Searching tin-doped crystals for a crystal with a target substitution energy

This search looks through 10 tin-doped crystals for a substitution energy of 1.4 eV, within 0.1 eV. I ran PET-OMat-S calculations in UPET 0.3.1 for one candidate after another. I start from the change in volume per atom of the candidates, which earlier calculations have already determined. The values are listed below.

```
candidate  crystal structure                                                                defect  change in volume (%)
Y3InN4                I4/mmm                                            Sn-doped, cell of 32 atoms                  0.16
In4Sb3As                P3m1                                            Sn-doped, cell of 32 atoms                  0.55
TiAl6W                  C2/m                                            Sn-doped, cell of 24 atoms                  2.14
YScInN3                 Imm2                                            Sn-doped, cell of 54 atoms                 −0.13
Zr2Hf2CN3               R-3m                                            Sn-doped, cell of 32 atoms                  1.83
Ag3SbS3                  R3c                                            Sn-doped, cell of 42 atoms                 −0.66
Ag5Pb2O6               P-31m                                            Sn-doped, cell of 26 atoms                 −1.90
Ga3In5Ir4              P-43m                                            Sn-doped, cell of 24 atoms                  1.32
GaIn3P4                 Amm2  Sn-doped, −0.75% biaxial strain in the (001) plane, cell of 32 atoms                  1.02
GaIn2As3                P3m1                                            Sn-doped, cell of 24 atoms                  0.70
```

Among tin-doped crystals, earlier results indicate that a larger change in volume per atom usually comes with a higher substitution energy. This tells me which candidate to try.

I began with Sn-doped YScInN3, whose substitution energy I calculated as 0.3 eV.

To bring the value up, I picked Sn-doped In4Sb3As, with a larger change in volume per atom (0.55 %), and got 0.3 eV.

The result is below the target. Next came Sn-doped Ga3In5Ir4, with a larger change in volume per atom of 1.32 %, which gave 0.0 eV.

For Sn-doped Ga3In5Ir4 the value moved the wrong way, so the change in volume per atom is only a rough guide. The search continued. Since the value falls short of the target, I took Sn-doped TiAl6W, whose change in volume per atom is larger at 2.14 %. The result was 1.4 eV.

This is the crystal the search was meant to find, and no further candidates need checking.